**A worked example: screening crystals that contain indium by formation energy**

The task is to pick, from 11 crystals that contain indium, a crystal whose formation energy is -0.58 eV/atom, give or take 0.04 eV/atom. Each candidate is calculated in turn with PBEsol, using Quantum ESPRESSO.

The following table gives one value per candidate: its volume per atom, as found in earlier calculations.

| candidate | structure | volume per atom (Å³) |
|---|---|---|
| AlGaInP3 | Cm | 21.8 |
| GaIn7Sb2As6 | Pm | 29.0 |
| Mg5In | R32 | 22.3 |
| Al4InBN6 | Cm | 10.4 |
| GaIn2N3 | I-4m2 | 14.0 |
| Al3InNi2 | Fmm2 | 14.8 |
| InBPN | Pmc2_1 | 13.6 |
| ScInO2 | P6_3/mmc | 14.2 |
| Ga5InP6 | P3m1 | 20.9 |
| InSn | C2/m | 25.8 |
| ScIn2N3 | P-3m1 | 12.0 |

When we choose among the candidates, a pattern from earlier results helps. In crystals that contain indium, those with a larger volume per atom mostly also have a higher formation energy.

Our first choice is InSn, and the calculation gives -0.01 eV/atom. Since the value exceeds the target, the next candidate should have a smaller volume per atom. The calculation for Ga5InP6, whose volume per atom is 20.9 Å³, gives -0.35 eV/atom. The result is above the target. Moving to a smaller volume per atom leads to Al3InNi2, whose volume per atom is 14.8 Å³. The calculation gives -0.34 eV/atom. With Al3InNi2, the value went the wrong way, even though the rule of thumb suggested otherwise. This shows that the volume per atom alone does not decide the result. The search goes on. To bring the value down, a crystal with a smaller volume per atom is needed. ScIn2N3, with a volume per atom of 12.0 Å³, gives -0.60 eV/atom. This falls within the tolerance, so the search is complete after four runs, and this crystal is our answer.